The volume per atom of La2SO2 (P-3m1) was to be brought to 20.672 Å³, within 0.040 Å³, by choice of the biaxial strain in the (10-10) plane. The runs used PBE in CP2K. No runs were possible between or beyond the listed settings, which were -1.2, 0, +1.2 and +2.4 %.

A first run at 0 % gave 20.132 Å³. The result up to this point was too low, and stretching a crystal usually gives it more volume. The search therefore went on with +2.4 %, which gave 20.684 Å³. This was close enough to 20.672 Å³, and the search was closed after two runs.